Finding a crystal with a specified change in volume per atom among silver-doped crystals

We ask which of 10 silver-doped crystals has a change in volume per atom of −2.059 %, within 0.090 %. We compute the change in volume per atom for one candidate at a time with r2SCAN in the unnamed code. The table gives the distance to the site's neighbours of the candidates, taken from earlier calculations.

```
candidate   crystal structure                      defect  mean distance to neighbours (Å)
BaPtSi3                  I4mm  Ag-doped, cell of 25 atoms                             2.65
CaCdC2O6                  R-3  Ag-doped, cell of 40 atoms                             2.34
ZrN                 rock salt  Ag-doped, cell of 54 atoms                             2.42
FeCo                CsCl type  Ag-doped, cell of 32 atoms                             2.56
MgZn2O3                  P3m1  Ag-doped, cell of 48 atoms                             2.20
NbN                 NiAs type  Ag-doped, cell of 36 atoms                             2.36
Pt5Rh3                 I4/mmm  Ag-doped, cell of 32 atoms                             2.77
MoN                    P6_3mc  Ag-doped, cell of 32 atoms                             2.32
Ge3SnTe3Se                 Pm  Ag-doped, cell of 32 atoms                             3.09
CuPt                     R-3m  Ag-doped, cell of 32 atoms                             2.70
```

The choice of candidates follows a trend in earlier results for silver-doped crystals. There, a larger distance to the site's neighbours mostly comes with a smaller change in volume per atom.

The first candidate is Ag-doped FeCo. Its change in volume per atom comes out as 1.008 %.

The value lies above the target, so we move to a larger distance to the site's neighbours. Ag-doped Ge3SnTe3Se has 3.09 Å and gives −2.119 %.

The search is complete after two runs, as this crystal meets the target within the tolerance.